The question is which of 11 crystals that contain gallium has a band gap of 1.2 eV, within 0.1 eV. The band gap is calculated with WC in SIESTA, one candidate at a time. Each crystal structure was first relaxed with PBEsol. The present values were calculated afterwards. For each candidate, the mean atomic mass is already known. It is given below.

| candidate | structure | mean atomic mass (u) |
|---|---|---|
| Al2GaN3 | P3m1 | 27.6 |
| Ga3InP4 | P-43m | 56.0 |
| MgScGaO4 | R3m | 29.0 |
| AlGa4B3As4N4 | P3m1 | 43.4 |
| MnGa4 | Im-3m | 66.8 |
| Al3Ga3Au2 | P-4m2 | 85.5 |
| GaIn2SbAs2 | P3m1 | 95.2 |
| GaAlP2 | P-4m2 | 39.7 |
| ScAl3Ga4O12 | P1 | 29.8 |
| YGa2InN4 | R3m | 49.9 |
| CaGa2As2 | P2_1/c | 65.9 |

Earlier results for crystals that contain gallium show a trend. Those with a higher mean atomic mass mostly have a smaller band gap. This guides the choice of candidates.

First, CaGa2As2 is tried. Its band gap is 1.0 eV.

The result falls short. The search moves to a lower mean atomic mass. The candidate is Ga3InP4, at 56.0 u. The result is 1.3 eV.

This crystal is the one sought. The search ends after two runs.